One of 10 crystals that contain fluorine with a band gap of 6.2 eV, within a tolerance of 0.3 eV, is sought. The candidates are calculated in turn with PBEsol, using CP2K 2026.2.

The table below lists the volume per atom of the candidates, as obtained in earlier calculations.

```
candidate            structure  volume per atom (Å³)
CaLiF3        cubic perovskite                10.237
K2HF                    P4/mmm                19.913
LiAlF4                   P-43m                12.066
Rb2AgBiF6                Fm-3m                20.037
NaHF2                     R-3m                12.072
Rb2ZnF4                 I4/mmm                16.955
Ag2BrF                    Amm2                18.962
ZnF2                  P4_2/mnm                11.712
Sr2Ti2Bi2OF2            I4/mmm                20.408
TiClF3        cubic perovskite                12.423
```

Earlier results for crystals that contain fluorine show that those with a larger volume per atom mostly have a smaller band gap. This is used to guide the choice of candidates. For the first candidate, Sr2Ti2Bi2OF2, the calculation gives 0.0 eV. The value is too low. The next candidate is therefore ZnF2, whose volume per atom is smaller, at 11.712 Å³, and for which 3.3 eV is obtained. A crystal with a smaller volume per atom is needed because the last value is too low. The choice falls on CaLiF3 (volume per atom 10.237 Å³), which gives 6.6 eV. After three runs, the search was ended without a match. On the basis of the results obtained and the rule that guided the search, the wanted crystal would be expected to have a volume per atom between 10.237 Å³ and 11.712 Å³, but none of the untried candidates falls in that interval. The closest result was obtained for CaLiF3, with 6.6 eV.